The product of resistivity and mean free path of Cu3Pt (Cu3Au type) is calculated at several values of strain along [001] under uniaxial stress with r2SCAN in the unnamed code, until it reaches 8.622 ×10⁻¹⁶ Ω m² to within 0.010 ×10⁻¹⁶ Ω m². Runs can be carried out at -1.2, 0, +1.2 and +2.4 %, and nowhere in between.

The search begins at 0 %, which gives 8.816 ×10⁻¹⁶ Ω m². Too high, but with only one point the direction is unclear. A second run at -1.2 % gives 8.621 ×10⁻¹⁶ Ω m². This meets the target within the tolerance, so the search is complete after two runs. An interpolation between the runs puts the point of exactly 8.622 ×10⁻¹⁶ Ω m² at roughly -1.19 %.